For Ta2W4Mo (R-3m), we look for the strain along [0001] under uniaxial stress at which the volume per atom comes to 16.356 Å³, within 0.010 Å³. Each run is a calculation with r2SCAN in VASP 6.6.1. Calculations are available only at the following settings: -2.4, -1.2, 0, +1.2 and +2.4 %.

The search begins at 0 %, where the result is 16.421 Å³. The value so far is too high. Since stretching a crystal usually gives it more volume, the next setting should lie on the side this indicates, so we try -2.4 %. It gives 16.287 Å³.

If we draw a straight line through the last two results, it meets the target near -1.2 %. We run at -1.2 %, the closest setting available, and obtain 16.357 Å³. This lies close enough to the target, and we stop here.